## Finding a target density of states near the Fermi level among crystals that contain iron

Candidates are 11 crystals that contain iron. Want density of states near the Fermi level at 0.559 states/eV per atom, within 0.030 states/eV per atom. PBE in VASP, one at a time. Each candidate's mean atomic mass is already available. Here it is.

\begin{tabular}{lr}
\hline
candidate & mean atomic mass (u) \\
\hline
NdFe2Sb2 (I4/mmm) & 99.89 \\
Fe3Co2 (P4/mmm) & 57.08 \\
FeNi3CuPt3 (P-4m2) & 110.09 \\
MnFePdPt (Pmmm) & 103.07 \\
Fe3CoNi2 (P4/mmm) & 57.31 \\
Fe3RuN (C2) & 56.52 \\
Fe3Ge (Fm-3m) & 60.04 \\
FeIr3 (Cu3Au type) & 158.13 \\
Fe3NiP4 (Cm) & 43.77 \\
Ti4CrFe2Ir (R3m) & 68.42 \\
Fe2Co2Ni3Pt (P4mm) & 75.09 \\
\hline
\end{tabular}

Among crystals that contain iron, earlier results link a higher mean atomic mass to a higher density of states near the Fermi level in most cases. The choice follows this.

1. Run 1 is Fe3Ge. Its density of states near the Fermi level comes out at 0.831 states/eV per atom.
2. The value is too high. With a lower mean atomic mass of 43.77 u, Fe3NiP4 is next and gives 0.539 states/eV per atom.

The crystal we looked for is found. The search ends.